The question is which of 11 crystals of three elements has a band gap of 0.4 eV, within 0.1 eV. The band gap is calculated for one candidate at a time with rSCAN in VASP. The structures used here are those obtained earlier by relaxation with PBE. The mean atomic mass of each candidate is already known and is listed in the following table.

| candidate | mean atomic mass (u) |
|---|---|
| Sr2IN (R-3m) | 79.0 |
| PdPb2O3 (Immm) | 94.8 |
| Al2AsP (R3m) | 40.0 |
| VMoN2 (P-6m2) | 43.7 |
| Ti2HgN2 (P4mm) | 64.9 |
| ZnPb2S3 (P-3m1) | 96.0 |
| Ga5Sb4P (R3m) | 86.7 |
| Al3GaO6 (Pm) | 24.7 |
| WMoO6 (Pmma) | 47.0 |
| Cd2TeSe (P-6m2) | 107.8 |
| ScGaN2 (P-3m1) | 35.7 |

Earlier results for crystals of three elements show that those with a higher mean atomic mass mostly have a smaller band gap. This guides the choice of the next candidate.

For Sr2IN, the first candidate, the calculation gives 2.2 eV. Too high a result calls for a higher mean atomic mass. The candidate Cd2TeSe, at 107.8 u, gives 0.0 eV. A linear estimate from the last two results puts the target near a mean atomic mass of 102.6 u. The closest remaining candidate is ZnPb2S3, with 96.0 u, which yields 0.3 eV. The target is met by ZnPb2S3, whose result is 0.3 eV. In all, three runs were required.